**Search over thickness of a film with (11-20) faces for a target ionisation energy in AlInSbAs (P3m1)**

The target is an ionisation energy of 4.923 eV ± 0.009 eV for AlInSbAs (P3m1). The thickness of a film with (11-20) faces is varied, and each setting is evaluated with PBEsol in VASP. Runs can be carried out at 6.5, 8.6, 10.8 and 13 Å and at no other settings.

An initial calculation at 8.6 Å resulted in 5.078 eV.

As the result lies above the target and the trend is not yet known, a second point was calculated at 6.5 Å, with the result 5.103 eV.

The step was in the wrong direction. A run at 13 Å, on the other side, resulted in 4.920 eV.

This lies within the tolerance, and the search was completed.

A complete list of the runs, in the order in which they were performed, is given in the table below.

```
thickness (Å)  ionisation energy (eV)
8.6                             5.078
6.5                             5.103
13                              4.920
```